The aim is to find the strain along [001] under uniaxial stress at which the minimum direct gap of YSc2Ga2N5 (Imm2) equals 0.94 eV to within 0.01 eV. I use LDA calculations carried out with the unnamed plane-wave code. For this question I was limited to -1.6, -0.8, 0, +0.8 and +1.6 %.

The initial run at 0 % gives a value of 0.90 eV. The value so far falls short of the target. To find the right direction, I make a second run at −0.8 % and find 0.94 eV. The result agrees with 0.94 eV within the tolerance, which concluded the search. In total I made two runs.